So here's the problem: of 11 crystals of space group R3 that contain oxygen, which one has an elastic constant C11 of 265 GPa, to within 7 GPa? We'll compute the elastic constant C11 one candidate at a time, with SevenNet-l3i5 in SevenNet 0.13.0.

The table below lists the mean nearest-neighbour distance for every candidate, taken from earlier calculations.

```
candidate,mean nearest-neighbour distance (Å)
KNaNb2O6,2.064
ZrZn2GeO6,1.964
In2CdGeO6,2.017
MgZnSi2O6,1.832
CaSc2TiO6,2.033
Mg2SiGeO6,1.867
ScHfTiCuO6,1.991
KNaTaNbO6,2.088
Fe2RuBiO6,2.053
LiHf2BiO6,2.100
CaSc2ZrO6,2.100
```

For crystals of space group R3 that contain oxygen, the mean nearest-neighbour distance and the elastic constant C11 have mostly moved in opposite directions in earlier results: a larger mean nearest-neighbour distance, a lower elastic constant C11. That tells us where to look next. For the first run we take Mg2SiGeO6 and get 359 GPa. The value is above the target, so we move to ScHfTiCuO6, with its larger mean nearest-neighbour distance of 1.991 Å. It gives 260 GPa. That meets the target of 265 GPa within the tolerance, so this crystal is the answer. The search took two runs.